# Finding the biaxial strain in the (001) plane that gives ZrHf3Si4 (Pm) the wanted density

We want to find the biaxial strain in the (001) plane at which ZrHf3Si4 (Pm) has a density of 8.973 g/cm³, within 0.020 g/cm³. The runs are done with PBE in GPAW. Keep in mind that calculations are available only at -2.4, -1.2, 0, +1.2 and +2.4 %, so the answer has to be one of these settings.

The calculation at -2.4 % comes out at 9.083 g/cm³. So far the result is too high. Recall that stretching a crystal usually lowers its density. Following that, we try 0 % next and obtain 8.836 g/cm³. Drawing a straight line through the last two results, we expect the target at about -1.3 %. The nearest setting we can use is -1.2 %, and it gives 8.960 g/cm³. The target is met within the tolerance, and the search is complete.